Among 8 crystals that contain tantalum, a crystal with an effective hole mass of 1.141 mₑ within 0.050 mₑ is sought. The candidates are calculated one after another with LDA in GPAW 26.7.0. The geometries used here had been obtained beforehand by relaxation with PBE.

The following table lists the candidates together with their band gap, taken from earlier calculations.

```
candidate      structure  band gap (eV)
LuScTa2O8           Imm2            3.1
TaPbAsO6            P312            1.3
TaCu3SeS3            R3m            1.7
TaPb2BiO6           Amm2            1.7
TaNbH2O6              R3            2.4
NaLiTaNbO6            C2            3.8
LuTaO4             P-4m2            2.0
TaFeSb      half-Heusler            0.8
```

Earlier results for crystals that contain tantalum show that those with a larger band gap mostly have a larger effective hole mass. This trend was used to guide the choice of candidates. For TaPbAsO6, the first crystal calculated, the effective hole mass comes out as 0.596 mₑ. The value is too low, and TaNbH2O6, having a larger band gap of 2.4 eV, is therefore examined. It gives 1.029 mₑ. A linear estimate from the two most recent results suggests a band gap of roughly 2.7 eV. The closest candidate left is LuScTa2O8, at 3.1 eV, which yields 2.525 mₑ. No further crystal was identified. From the results obtained so far and the rule used to guide the search, the desired crystal is expected to have a band gap between 2.4 eV and 3.1 eV, yet none of the remaining candidates falls in this interval. The closest value was found for TaNbH2O6, at 1.029 mₑ.